Question for this entry: at which biaxial strain in the (001) plane does the mean nearest-neighbour distance of CaPd2As2 (I4/mmm) come to 2.6562 Å (within 0.0008 Å)? I answer it with PBEsol runs in VASP. Runs are possible at 0, +1, +2 and +3 % and at no other setting.

At +1 % the result is 2.6479 Å.

So far the result is too low. I know that stretching a crystal usually moves its atoms apart, so the next setting to try was +2 %. It gave 2.6532 Å.

The last two runs, joined by a straight line, point to about +2.6 %. The closest I can take is +3 %, which gives 2.6566 Å.

Close enough to 2.6562 Å. Search done.